The task is to find the biaxial strain in the (001) plane at which the volume per atom of Si3C5 (P-43m) reaches 9.23 Å³, within 0.02 Å³. We answer this with PBE calculations in VASP. The available settings are -2.25, -1.5, -0.75 and 0 %. Calculations at any other setting cannot be requested.

We start at 0 % and obtain 9.27 Å³.

The next run uses −1.5 %. It was chosen because the value so far is too high and because stretching a crystal usually gives it more volume. The result is 9.07 Å³.

Since the results at −1.5 % and 0 % bracket the target, we try −0.75 %, which lies between them, and get 9.18 Å³.

The workflow stops here and reports that no setting reaches the target. The target of 9.23 Å³ lies between the results of the adjacent settings −0.75 % and 0 %, and neither is within the tolerance. Of the two, 0 % is closer, giving 9.27 Å³. A linear estimate between them suggests about −0.33 %.

The following table gives each run from the steps above, in the order in which they were made.

| strain (%) | volume per atom (Å³) |
|---|---|
| 0 | 9.27 |
| −1.5 | 9.07 |
| −0.75 | 9.18 |